**Screening of crystals of space group Cmmm for a target formation energy**

Which of 13 crystals of space group Cmmm has a formation energy of -0.425 eV/atom within 0.100 eV/atom? Candidates are calculated one after the other with PBEsol in GPAW 26.7.0. Values of mean nearest-neighbour distance for each candidate, from earlier calculations, are listed below.

| candidate | mean nearest-neighbour distance (Å) |
|---|---|
| SiTeO4 | 1.8698 |
| Al4NiCu | 2.4588 |
| Fe2Ni2N | 1.8781 |
| TiNb | 2.7954 |
| TiWO4 | 1.9705 |
| ZrSiGe2O8 | 1.8703 |
| VAlSe2O2 | 2.0534 |
| Al7Ru | 2.7298 |
| NbRu | 2.6393 |
| MgCoF4 | 1.9983 |
| Ta2CuAgS6 | 2.4404 |
| AlFe2B2 | 2.0011 |
| W2MoS9 | 2.3204 |

Earlier results for crystals of space group Cmmm show that those with a larger mean nearest-neighbour distance mostly have a higher formation energy. This guides the choice of candidates. Starting with TiNb, the result is 0.033 eV/atom. Above target. Next is NbRu, with a smaller mean nearest-neighbour distance (2.6393 Å). Result: -0.060 eV/atom. Fitting a straight line to the last two points, the target corresponds to a mean nearest-neighbour distance near 2.0266 Å. AlFe2B2, at 2.0011 Å, is the nearest candidate left and yields -0.438 eV/atom. This meets the target of -0.425 eV/atom, so the search ends with this crystal after three runs.